Locating the share of P replaced by As that yields a desired lattice parameter c for MgP4 (P2_1/c)

For MgP4 (P2_1/c), we vary the share of P replaced by As until the lattice parameter c matches 8.037 Å to within 0.030 Å, calculated with HSE06 in VASP 6.6.1. Calculations are available only at 0, 12.5, 50, 75 and 100 %.

We start at 50 % and obtain 7.781 Å. This is too low, and one run does not show which direction raises it. A second run at 0 % gives 7.525 Å.

Since the value moved away from the target, the search turns to 75 %, which returns 7.915 Å. Drawing a straight line through the last two results points to about 98 %. The run at 100 %, closest to this, gives 8.032 Å. The search is complete after four runs, since this value matches the target within the tolerance.